**Setting the in-plane stress of TaV2MoCN3 (P3m1) by biaxial strain in the (0001) plane**

Using MACE at the MACE-MPA-0 level, we searched for the biaxial strain in the (0001) plane giving TaV2MoCN3 (P3m1) an in-plane stress of -7.229 GPa, within 1.000 GPa. Only -2.4, -1.2, +1.2 and +2.4 % can be used as settings for the runs.

Starting at -2.4 %, we obtain -16.215 GPa.
More stretching needs more tensile stress, as is well established. With the value too low, the search moves to -1.2 % and obtains -7.707 GPa.
That is within the tolerance of the target, so the search stops here.